Among 9 crystals that contain tin, the one with a Young's modulus of 498 GPa, within 7 GPa, was sought. The Young's modulus was calculated for one candidate at a time at the r2SCAN level with GPAW 26.7.0.

Earlier calculations provide the volume per atom for every candidate. These values are given below.

| candidate | structure | volume per atom (Å³) |
|---|---|---|
| GeSnS4 | I-4 | 26.356 |
| MnPd2Sn | Heusler | 16.400 |
| MgCuSn | half-Heusler | 19.682 |
| Cd2SnPbP4 | I-4 | 26.183 |
| SiSn | rock salt | 22.141 |
| SnC | zinc blende | 15.986 |
| PtSn2 | fluorite | 22.725 |
| SnC7 | P-43m | 8.070 |
| CaSnPb2 | P4/mmm | 28.693 |

Earlier results for crystals that contain tin show that those with a larger volume per atom mostly have a lower Young's modulus. This trend was used to guide the choice of candidates.

The first candidate was GeSnS4, for which a Young's modulus of 29 GPa was obtained. As the value was too low, SnC7 was taken next because of its smaller volume per atom of 8.070 Å³. A value of 495 GPa was obtained. Agreement within the tolerance was thereby obtained, and the search among the crystals was ended after two runs.